At which biaxial strain in the (001) plane does the band gap of SiC (zinc blende) come to 1.325 eV, within 0.020 eV? We answer this with calculations using PBE in CP2K. Only the settings -3, -2, -1 and 0 % were available for the calculations.

Starting with 0 %, we get 1.425 eV.
With the first run at an extreme setting and its value too high, every remaining setting lies on one side of it. Of these, we take -2 % next, and it gives 1.221 eV.
From the last two runs, a linear estimate gives about -1.0 %. We take the nearest available setting, -1 %, and obtain 1.324 eV.
With this result inside the tolerance, we can stop the search.